Locating the thickness of a film with (11-20) faces at which GaAlAs2 (R3m) reached the desired ionisation energy

The search concerned GaAlAs2 (R3m): at which thickness of a film with (11-20) faces would its ionisation energy be 5.19 eV, within 0.02 eV? It was carried out with PBE in CP2K 2026.2. No settings other than 4.1, 6.1, 8.1 and 10.2 Å could be used for the runs.

At 4.1 Å, the first calculation yielded 5.49 eV. The first run used the extreme setting at one end of the available range, and its value was already too high. Only settings on one side of it could therefore bring the value down, and the next run used 6.1 Å, which gave 5.24 eV.

Since the last step had moved toward the target without reaching it, the search went on to 10.2 Å. This gave 5.16 eV. The target lay between the results at 6.1 Å and 10.2 Å, so the next run was made at 8.1 Å, between the two. It gave 5.20 eV. Since the value was within the tolerance, the search concluded, having required four runs in all.

All calculations mentioned in this section appear below, listed in the sequence in which they were run.

| thickness (Å) | ionisation energy (eV) |
|---|---|
| 4.1 | 5.49 |
| 6.1 | 5.24 |
| 10.2 | 5.16 |
| 8.1 | 5.20 |